The question is which biaxial strain in the (001) plane gives HgSe (zinc blende) a mean nearest-neighbour distance of 2.653 Å, to within 0.001 Å, and it is answered by PET-OMAD-S calculations in UPET. Here the available settings are -0.75, 0, +0.75 and +1.5 %, and results exist for no others.

The search opens with a run at 0 %, which gives 2.656 Å. The result up to now is too high. It is known that stretching a crystal usually moves its atoms apart, so the setting should be changed in that sense, and we therefore try −0.75 %, obtaining 2.653 Å. With this result inside the tolerance, the search is finished.